### Locating a crystal with a chosen band gap among crystals that contain oxygen

This protocol describes a search through 13 crystals that contain oxygen for a band gap of 8.0 eV, within 0.2 eV. The candidates are calculated one by one with VASP at the G0W0@r2SCAN level. Before these calculations, all structures were relaxed with PBEsol. For every candidate, the mean atomic mass is known beforehand. It is given in the following table.

| candidate | structure | mean atomic mass (u) |
|---|---|---|
| ZrW2O8 | C2/m | 53 |
| Na2BH4ClO4 | P4/nmm | 13 |
| LaAl2BiO6 | P-3m1 | 50 |
| MgO | rock salt | 20 |
| Na2InH4ClO4 | P4/nmm | 22 |
| Si3SnO8 | Cmmm | 28 |
| AlGa2Au3O6 | C2/m | 71 |
| ScNbO4 | Cmmm | 34 |
| Y2O3 | P-3m1 | 45 |
| NbAlO4 | P2_12_12 | 31 |
| ZrSi3O8 | Cmmm | 25 |
| ZnO | rock salt | 41 |
| Ba2HfTiO6 | Fm-3m | 60 |

Previous results for crystals that contain oxygen suggest a rule we can use here: a higher mean atomic mass mostly comes with a smaller band gap. We pick candidates accordingly.

1. For AlGa2Au3O6, the first candidate, the band gap is 1.3 eV.
2. The value falls short of the target. A candidate with a lower mean atomic mass is Na2BH4ClO4 (13 u), and its result is 8.0 eV.

This value matches the target of 8.0 eV, so the crystal is the one sought, and we stop here.